This search looks for the pressure that brings the volume per atom of Pd4SiGe (P-6m2) to 14.48 Å³ (tolerance 0.03 Å³). Calculations use PBE in VASP. The available settings are limited to 0, 1.5, 3, 4.5 and 6 GPa, and the answer must be sought among these.

We started at 1.5 GPa and got 14.74 Å³. 3 GPa is the next setting to try, since the current value is too high and pressure lowers the volume per atom. It comes out at 14.61 Å³. Going by a linear estimate, about 4.5 GPa. The nearest setting is 4.5 GPa, giving 14.49 Å³. That matches 14.48 Å³ within the tolerance. Search finished.

Below is the full list of runs described above, kept in run order.

```
pressure (GPa)  volume per atom (Å³)
1.5                            14.74
3                              14.61
4.5                            14.49
```